# Finding the pressure that gives BaPbNCl (Pmm2) a chosen lattice parameter c

For BaPbNCl (Pmm2), we look for the pressure at which the lattice parameter c equals 4.93 Å within 0.01 Å. Each run uses HSE06 in the unnamed code. The calculations cover only the settings 0, 1.5, 3, 4.5 and 6 GPa.

We begin at 0 GPa and obtain 5.09 Å. The value so far is too high. Since pressure usually shortens the lattice parameters, the next run moves to 1.5 GPa, which gives 5.00 Å. The last two runs, joined by a straight line, point to roughly 2.7 GPa. We choose 3 GPa, the nearest available setting, and find 4.93 Å. The result is close enough to the target of 4.93 Å, so no further run is needed.